Which of 12 crystals of two elements has a volume per atom of 10.3 Å³, to within 0.9 Å³? We calculate the volume per atom one candidate at a time with PET-OMat-S+D3(BJ) in UPET.

For guidance, the table below gives the known mean atomic mass of each candidate.

| candidate | mean atomic mass (u) |
|---|---|
| TiS2 (I-42d) | 37.3 |
| TiO2 (Pbca) | 26.6 |
| RuSi (P2_13) | 64.6 |
| InTe (R3m) | 121.2 |
| HgSe (Pnma) | 139.8 |
| SiS2 (CdI2 type) | 30.7 |
| GaSe (P6_3mc) | 74.3 |
| AlCl3 (C2/m) | 33.3 |
| Sn3N4 (I-43d) | 58.9 |
| SiS2 (P4_2/nmc) | 30.7 |
| PBr3 (P6_3) | 67.7 |
| CaB6 (Pm-3m) | 15.0 |

The choice is guided by a trend seen in earlier results for crystals of two elements: a higher mean atomic mass mostly means a larger volume per atom.

For AlCl3, the first candidate, the volume per atom is 22.3 Å³.

The result is above the target. Next is CaB6, with a lower mean atomic mass of 15.0 u, which gives 9.9 Å³.

This crystal meets the target of 10.3 Å³, so the search stops after two runs.